Selecting one of the crystals that contain lutetium by its band gap

Which of 14 crystals that contain lutetium has a band gap of 1.861 eV, within 0.080 eV? The band gap is calculated for one candidate at a time, with PBEsol in VASP 6.6.1. The mean nearest-neighbour distance of every candidate is known from earlier calculations. It is listed in the following table.

```
candidate,structure,mean nearest-neighbour distance (Å)
LuY2Cd3,P-3m1,3.153
LuSiO,R-3m,2.257
LuAlIn2,P4/mmm,3.107
Lu2Y2S3O3,Pm,2.349
LuYO3,P2_1/m,2.197
LuSe,rock salt,2.775
CsLuSn2O6,I-42m,2.185
Lu2MgS4,spinel,2.518
LuMgAlO4,I4mm,1.855
Lu2Te3,R-3c,2.969
LuScInN3,Imm2,2.270
LuBi2BrO4,P4/mmm,2.389
Ba3Lu2S6,I4/mmm,2.675
LuGa2Ni2,I4/mmm,2.472
```

In crystals that contain lutetium, the mean nearest-neighbour distance and the band gap mostly move in opposite directions, as earlier results show. Those with a larger mean nearest-neighbour distance thus tend to have a smaller band gap. This guided the search.

The first calculation, for LuY2Cd3, gives 0.000 eV. The value is too low. The search moves to a smaller mean nearest-neighbour distance. Lu2MgS4, with 2.518 Å, gives 1.838 eV. This is the crystal that was looked for. No further crystals were checked.